The task is to find, among 14 crystals with the fluorite structure, one whose density is 5.3 g/cm³ to within 0.2 g/cm³. Each candidate is calculated separately with PBE+D3(BJ) in VASP. Below, each candidate is listed with its mean atomic mass, which is known beforehand.

```
candidate  mean atomic mass (u)
CuCl2                        45
WO2                          72
SrH2                         30
BeCl2                        27
AgF2                         49
BaCl2                        69
HfSe2                       112
CdCl2                        61
ZrS2                         52
ZrSe2                        83
LaH2                         47
TaS2                         82
CaF2                         26
SrI2                        114
```

The choice is guided by earlier results for crystals with the fluorite structure, in which a higher mean atomic mass mostly comes with a higher density.

The first candidate is CaF2, with a density of 3.2 g/cm³.

The value falls short of the target, which points to a crystal with a higher mean atomic mass. AgF2 has 49 u, and its calculation gives 6.1 g/cm³.

From a straight line through the two latest results, we expect the target near a mean atomic mass of 43 u. The nearest remaining candidate is CuCl2, with 45 u, which gives 4.0 g/cm³.

The result is below the target. We therefore turn to a crystal with a higher mean atomic mass, namely LaH2 (47 u), and obtain 5.3 g/cm³.

No further crystals need to be checked, since this one is within the tolerance of the target.